Searching among crystals that contain beryllium for a target mean nearest-neighbour distance

Among 8 crystals that contain beryllium, a crystal is sought with a mean nearest-neighbour distance of 2.20 Å, within a tolerance of 0.03 Å. The mean nearest-neighbour distance of each candidate is calculated in turn with LDA, using GPAW. The table below gives the mean atomic mass of every candidate, which is known in advance.

```
candidate,structure,mean atomic mass (u)
BeSnAs2,R3m,69
BeGaCo2,Heusler,49
BeAu2,I4/mmm,134
BeCd2Te2S,I-4m2,87
Be2CuAs2,P-3m1,46
BeAl,WC type,18
BeO,zinc blende,13
BeCdO2,Pmn2_1,38
```

The choice is guided by a trend in earlier results for crystals that contain beryllium: those with a higher mean atomic mass mostly show a larger mean nearest-neighbour distance.

1. The search begins with BeCdO2, whose mean nearest-neighbour distance is calculated to be 1.77 Å.
2. Being too low, this value points to a crystal with a higher mean atomic mass. BeSnAs2, with 69 u, is calculated next and gives 2.36 Å.
3. Drawing a straight line through the two most recent results, the target corresponds to a mean atomic mass of approximately 61 u. The closest remaining candidate is BeGaCo2, at 49 u, which gives 2.34 Å.
4. Being too high, this value points to a crystal with a lower mean atomic mass. Be2CuAs2, with 46 u, is calculated next and gives 2.27 Å.

On the basis of the results obtained so far and the criterion that guided the search, the desired crystal would be expected to have a mean atomic mass between 38 u and 46 u. None of the remaining candidates falls within this interval, and the search therefore ends without a match. The closest result was that of Be2CuAs2, at 2.27 Å.